This section identifies which of 10 point defects in crystals that contain silicon reaches a substitution energy of 0.915 eV to within 0.200 eV. Each candidate is calculated in turn with PBEsol in the unnamed code. The following table lists the change in volume per atom of the candidates, taken from earlier calculations.

```
candidate	crystal structure	defect	change in volume (%)
Ti3PtSi4	Pm	Mo-doped, cell of 32 atoms	-0.355
ZnSiP2	I-42d	Sb-doped, cell of 32 atoms	2.479
Si	diamond	Mo-doped, cell of 54 atoms	0.442
Ni3Si	Cu3Au type	Pt-doped, cell of 32 atoms	1.821
CoSi2	fluorite	In-doped, cell of 48 atoms	3.161
TaSi4C5	P3m1	Ga-doped, cell of 40 atoms	-0.867
Zn2SiO4	I-42d	In-doped, cell of 42 atoms	2.339
NiSi2	fluorite	In-doped, cell of 48 atoms	3.935
Mg2Si	antifluorite	Sn-doped, cell of 48 atoms	1.251
TiSi2	Cmcm	Nb-doped, cell of 30 atoms	0.525
```

Among point defects in crystals that contain silicon, a larger change in volume per atom mostly goes with a higher substitution energy, according to earlier results. The search uses this trend.

The first candidate is Ga-doped TaSi4C5, with a calculated substitution energy of -0.139 eV. This is below the target, so a crystal with a larger change in volume per atom is next: Mo-doped Si, with 0.442 %. It gives 3.246 eV. The linear estimate from the last two results places the target near a change in volume per atom of -0.459 %. The closest remaining candidate is Mo-doped Ti3PtSi4, at -0.355 %, which yields 0.972 eV. This crystal meets the target, and no further candidates are examined.